The question is this. At which share of Zn replaced by Cd does the mean nearest-neighbour distance of ZnS (zinc blende) reach 2.42 Å, within 0.01 Å? We answer it with calculations using PBE in GPAW. Only a fixed set of settings can be run: 0, 25, 50, 75 and 100 %.

The search begins at 25 %, and this run gives 2.39 Å. We are below the target so far. To learn which way to go, we calculate at 50 % as well, which gives 2.42 Å. The result lies within the tolerance, so no further runs are needed.